Among 10 crystals of space group C2/m that contain selenium, one with a transverse speed of sound of 2.381 km/s within 0.030 km/s is sought. Candidates are calculated one after another using PET-MAD-S 1.6 in UPET.

Values of mean nearest-neighbour distance for the candidates, obtained in earlier calculations, are collected in the table below.

```
candidate	mean nearest-neighbour distance (Å)
Mg3Te2Se	2.85
Ge6TeSe5	2.65
Sn6Te2SeS3	2.88
Cd6Te2Se3S	2.79
Pb8Te7Se	3.23
AlWSe4	2.44
Hg2Sn2Te3Se	2.99
Cd8Se5S3	2.77
La2SeNF	2.54
Pb6TeSe2S3	2.93
```

In earlier work on crystals of space group C2/m that contain selenium, crystals with a larger mean nearest-neighbour distance were mostly found to have a lower transverse speed of sound. The search uses this tendency to select candidates. The first candidate is Pb8Te7Se, with a transverse speed of sound of 1.596 km/s. A result below the target calls for a crystal with a smaller mean nearest-neighbour distance. The next candidate, Cd6Te2Se3S (2.79 Å), gives 1.963 km/s. As the result falls short of the target, the next candidate has a smaller mean nearest-neighbour distance. This is La2SeNF, at 2.54 Å, which gives 2.210 km/s. This is too low, so a crystal with a smaller mean nearest-neighbour distance is taken next: AlWSe4, whose mean nearest-neighbour distance is 2.44 Å. It gives 2.393 km/s. This crystal thus meets the target of 2.381 km/s within the tolerance and ends the search after four runs.